# Search over pressure for a target mean nearest-neighbour distance in GaSe (P6_3/mmc)

Task for GaSe (P6_3/mmc): tune the pressure until the mean nearest-neighbour distance hits 2.455 Å, within 0.001 Å. All runs use PBE+D3(BJ) in GPAW. We can run the calculations only at 0, 0.5, 1 and 1.5 GPa.

We start at 0 GPa and get 2.467 Å. So far the value is too high, and pressure usually brings the atoms closer together. This points to 1 GPa as the next setting. It gives 2.456 Å. This is within the tolerance, so the search stops here.